**RhRu5 (Pmm2): strain along [100] under uniaxial stress required for a given volume per atom**

The aim was to find the strain along [100] under uniaxial stress at which the volume per atom of RhRu5 (Pmm2) reached 13.43 Å³, within 0.02 Å³. This was determined by calculations with PET-OMAD-S in UPET. The runs were restricted to the following settings: 0, +1.5, +3 and +4.5 %.

The first run, at 0 %, gave 13.32 Å³. It was known that stretching a crystal usually gives it more volume. As the value was too low, +3 % was chosen next, and it gave 13.53 Å³.

A linear estimate from the last two runs gave about +1.6 %, and the calculation was therefore made at +1.5 %, the nearest setting, yielding 13.43 Å³. The result lay within the tolerance around the target of 13.43 Å³, so no further run was made.

The runs described above are listed below in the order in which they were made.

| strain (%) | volume per atom (Å³) |
|---|---|
| 0 | 13.32 |
| 3 | 13.53 |
| 1.5 | 13.43 |